The aim is to identify which of 14 crystals that contain nitrogen has a band gap of 1.110 eV, to within 0.100 eV. The band gap is calculated with PBEsol+D3(BJ) in SIESTA, one candidate at a time. The crystal structures used in these calculations had previously been relaxed with PBE.

The mean atomic mass of each candidate is already known and is listed in the following table.

```
candidate    structure  mean atomic mass (u)
GaAlN2            Pmm2                 31.18
ZnSiN2             R3m                 30.37
GaN        zinc blende                 41.87
GaAlN2           P-4m2                 31.18
Si3Ge3N8            C2                 29.59
Al2GaInN4         Ama2                 36.82
GaIn3N4             Cm                 58.78
Al2GaInN4        I-42m                 36.82
Si3Ge3N8            Pm                 29.59
Ga4P3N              Cm                 48.23
In4P3N             R3m                 70.78
Al2GaInN4          I-4                 36.82
Ga8P5N3          I-4m2                 47.17
Ga4P3N           P-43m                 48.23
```

Earlier results for crystals that contain nitrogen show that those with a higher mean atomic mass mostly have a smaller band gap. This tendency guides the choice of candidates here.

The first candidate is Si3Ge3N8 (C2), with a band gap of 2.818 eV. This value is too high, so a crystal with a higher mean atomic mass is considered next: Ga8P5N3, whose mean atomic mass is 47.17 u. It gives 0.000 eV. Drawing a straight line through the two most recent results, the target corresponds to a mean atomic mass of roughly 40.25 u. Among the candidates left, GaN, with 41.87 u, lies closest, and its calculation gives 1.581 eV. The search ends here without success. On the basis of the results so far and the rule that directed the search, the wanted crystal would have a mean atomic mass between 41.87 u and 47.17 u. Among the candidates not yet tried, none lies in this interval. The closest value reached was GaN's, 1.581 eV.